This section describes a search among 11 crystals that contain calcium for a band gap of 2.44 eV (tolerance 0.20 eV). Candidates were calculated sequentially with PBE+D3(BJ) in SIESTA.

Each candidate's volume per atom is already known from earlier calculations, and the values are tabulated as follows.

```
candidate  structure  volume per atom (Å³)
CaAlF5          C2/c                  13.5
CaF2          Pmc2_1                  14.1
Ca2ZnF6         Immm                  12.7
Ca2NCl          R-3m                  18.6
CaZnSi2O6       C2/c                  11.1
CaF2            Pnma                  12.4
CaSnO3           R-3                  13.7
CaMgAsI         Pmm2                  35.9
CaSnBi2O6        R-3                  15.3
CaCd2As2       P-3m1                  23.7
CaPbF4          R-3m                  15.8
```

Earlier results for crystals that contain calcium show that those with a larger volume per atom mostly have a smaller band gap, and this trend was used to guide the choice of candidates.

The first candidate is CaCd2As2, for which the band gap comes out at 0.41 eV.

Since the result is too low, a candidate with a smaller volume per atom was selected, namely Ca2NCl (18.6 Å³), which gives 2.40 eV.

This crystal is therefore the one sought, and the search ends here.